ZrHfS4 (P-3m1): finding the biaxial strain in the (0001) plane that gives the wanted minimum direct gap

We want the minimum direct gap of ZrHfS4 (P-3m1) to be 1.51 eV, give or take 0.01 eV. The setting we change is the biaxial strain in the (0001) plane. Each run is a PBE+D3(BJ) calculation in GPAW. Keep the available settings in mind. They are -1.6, -0.8, 0, +0.8 and +1.6 %, and nothing in between.

At 0 %, the first run gives 1.41 eV.

Too low. We do not yet know which way the setting should move. A second run at -0.8 % gives 1.47 eV.

A straight line through the last two points meets the target at roughly -1.33 %. So we try -1.6 % next. The result is 1.52 eV.

The search ends here, after three runs, since this result meets the target within the tolerance.